### Locating the strain along [11-20] under uniaxial stress at which MgTe (P6_3mc) attains a target band gap

At which strain along [11-20] under uniaxial stress does the band gap of MgTe (P6_3mc) come to 2.42 eV, within 0.01 eV? This question is addressed by PBE calculations performed with GPAW. Prior to these calculations, all structures were relaxed using PBEsol. The settings considered here are limited to 0, +1, +2 and +3 %.

Starting at 0 %, we obtain 2.50 eV. The starting setting lay at the end of the available range and produced a value that was too high. Only settings on one side are thus admissible, and +1 %, tested next, gives 2.46 eV. A straight line through the last two runs reaches the target at approximately +2.0 %. The nearest available setting, +2 %, gives 2.43 eV. As this matches 2.42 eV within the tolerance, the procedure is complete after three runs.